### Finding the biaxial strain in the (001) plane at which ScVO4 (I4_1/amd) reaches a target volume per atom

Which biaxial strain in the (001) plane gives ScVO4 (I4_1/amd) a volume per atom of 12.141 Å³, within 0.020 Å³? Runs with r2SCAN in VASP 6.6.1 are carried out until this is settled. Each run must use one of the following settings: 0, +1, +2 and +3 %.

Starting at 0 %, the value comes out as 11.807 Å³. The value obtained so far is too low. Since stretching a crystal usually gives it more volume, the next run uses +2 %, which gives 12.130 Å³. Since this is within the tolerance, the search is complete.